# Finding the biaxial strain in the (110) plane that gives La2Ti3ZnO10 (I-4m2) a target mean nearest-neighbour distance

Target: a mean nearest-neighbour distance of 1.995 Å ± 0.001 Å for La2Ti3ZnO10 (I-4m2). The setting varied is biaxial strain in the (110) plane, and each run is a PBE calculation in VASP 6.6.1. The available settings are limited to -0.8, 0, +0.8 and +1.6 %.

The first run, at -0.8 %, gives 1.985 Å. The value so far is too low. Since stretching a crystal usually moves its atoms apart, the next run used +0.8 %, which gave 1.994 Å. That lies close enough to 1.995 Å, and the search stops after two runs.